The following runs, performed with PBE+D3(BJ) in SIESTA, seek the biaxial strain in the (0001) plane that brings the minimum direct gap of AlB5N6 (P-62m) to 3.069 eV, with a tolerance of 0.020 eV. Calculations are available only at the following settings: 0, +1.5, +3 and +4.5 %.

At +1.5 %, the initial calculation yields 3.185 eV. Being too high, this value calls for a second run, since the direction cannot be inferred from one point. At +3 % the result is 3.063 eV. The result is within the tolerance, so no further run is needed. In total, two runs were made.